# CsF (rock salt): adjusting the biaxial strain in the (001) plane to set the volume per atom

The question is at which biaxial strain in the (001) plane the volume per atom of CsF (rock salt) reaches 27.5 Å³, within 0.1 Å³. I answered it with r2SCAN calculations in VASP 6.6.1. Calculations can only be done at 0, +0.75, +1.5 and +2.25 %.

The first run, at 0 %, gives 27.2 Å³.

So far the value is too low. The next setting follows from the fact that stretching a crystal usually gives it more volume, which points to +1.5 %. Its result is 27.8 Å³.

Linearly, the last two runs point to about +0.75 %. The nearest setting is +0.75 %, and the calculation there gives 27.5 Å³.

This is close enough to 27.5 Å³, and the search ends after three runs.